**Picking out one of the crystals of space group P3m1 by its elastic constant C33**

Among 13 crystals of space group P3m1, I'm looking for one whose elastic constant C33 comes to 90 GPa, within 10 GPa. Method: PET-OMat-S in UPET 0.3.1, one candidate per run. For each candidate, the mean nearest-neighbour distance from earlier calculations is as follows.

```
candidate   mean nearest-neighbour distance (Å)
Zn5CuTe6                                   2.65
Cu2Ag7Sn3                                  2.84
Ga3InP4                                    2.41
Co6Ni5Cu                                   2.46
ZrHfVN3                                    2.19
Si2Pb                                      2.53
Si6Ge7Pb2C                                 2.38
Ti2NbCN2                                   2.14
LaBiS3                                     2.83
FeCo8Ni                                    2.46
AlInSbN                                    2.17
GaB2Sb2As                                  2.27
Mg2CdCo3O6                                 2.16
```

For crystals of space group P3m1, previous results show the elastic constant C33 is mostly lower where the mean nearest-neighbour distance is larger. We use this to pick the next candidate. Candidate 1 is GaB2Sb2As, with an elastic constant C33 of 136 GPa. The result is above the target, so the next candidate should have a larger mean nearest-neighbour distance. Si6Ge7Pb2C has 2.38 Å and comes out at 91 GPa. This crystal fits the target of 90 GPa. The search ends here.